This search targets a density of 9.85 g/cm³, within 0.03 g/cm³, for WSe2 (P6_3/mmc). The variable is the biaxial strain in the (0001) plane, and GFN1-xTB calculations in tblite 0.8.0 supply each value. Runs are available at 0, +1.2, +2.4 and +3.6 % and at no other settings.

A first run at 0 % returns 10.04 g/cm³. The current result is too high, and stretching a crystal usually lowers its density. The next run therefore uses +1.2 % and yields 9.84 g/cm³. This meets the target of 9.85 g/cm³ within the tolerance, so no further runs are needed.